Task: find the biaxial strain in the (010) plane at which the mean nearest-neighbour distance of MgCd3Te4 (Cm) reaches 2.787 Å, within 0.002 Å. Calculations with PBEsol in VASP 6.6.1 answer this. Only the following settings are available for runs: -1.2, 0, +1.2 and +2.4 %.

The search begins at 0 %, with a result of 2.800 Å.
The value is too high. Since stretching a crystal usually moves its atoms apart, the next run uses -1.2 %, which gives 2.787 Å.
The target is met within the tolerance, which ends the search.